**Finding the strain along [001] under uniaxial stress that gives CdO (rock salt) a target density**

This section finds the strain along [001] under uniaxial stress that gives CdO (rock salt) a density of 8.420 g/cm³. The tolerance is 0.005 g/cm³. LDA calculations in SIESTA are used. Runs are possible only at 0, +0.75, +1.5 and +2.25 %.

The first run, at +2.25 %, gives 8.406 g/cm³. The last result is too low, and stretching a crystal usually lowers its density. The next setting is +0.75 %. It yields 8.459 g/cm³.

The results at +0.75 % and +2.25 % bracket the target. We run at +1.5 % and get 8.432 g/cm³. +1.5 % and +2.25 % are neighbours, and the target of 8.420 g/cm³ falls between their results. Neither is within the tolerance. No setting meets the target. The nearest result is 8.432 g/cm³, from +1.5 %. Linear interpolation puts the target at about +1.85 %.